We seek the shear strain between [010] and [100] at which AlGaHgS4 (P2) has a minimum direct gap of 1.978 eV, within 0.004 eV. The answer comes from PBE calculations in CP2K. A separate relaxation with PBEsol gave the crystal structures used here. We can compute results at 0, +1.5, +3 and +4.5 %, and at no other setting.

We start at 0 %. The result is 2.020 eV. The search started from an extreme setting. That run gave a value that was too high. All remaining settings therefore lie on one side. The next choice was +1.5 %, which gave 2.013 eV. The value moved the right way but has not reached the target. We continue to +3 %. It yields 1.978 eV. The value falls within the tolerance. The search took three runs in all.